# Finding the biaxial strain in the (001) plane that gives ScAlN2 (P-4m2) a target minimum direct gap

The aim was a minimum direct gap of 2.977 eV for ScAlN2 (P-4m2), to within 0.006 eV, by adjusting the biaxial strain in the (001) plane. The calculations used PBEsol in Quantum ESPRESSO. Runs are possible at -2.4, -1.6, -0.8 and 0 % and at no other settings.

At 0 %, the calculation gives 2.864 eV. Since the starting point was an extreme setting and the result was too low, the search can only move in one direction. The next candidate is −0.8 %, and it yields 2.899 eV.

Linearly, the target would be reached at about −2.58 %. The nearest setting available is −2.4 %, and it yields 2.979 eV. This meets the target within the tolerance. The search is complete after three runs.